We want to find the pressure at which ScAlN2 (P4/mmm) has a mean nearest-neighbour distance of 2.1472 Å, give or take 0.0010 Å. To find it, we run PBE calculations in VASP. The available settings are limited to 0, 3, 6 and 9 GPa.

The first calculation is done at 0 GPa. It comes out at 2.1656 Å. Our current value is too high, and pressure usually brings the atoms closer together. The search therefore moves to 6 GPa, which gives 2.1468 Å. This run hits the target. At 6 GPa the value is 2.1468 Å, and we needed two runs to get there.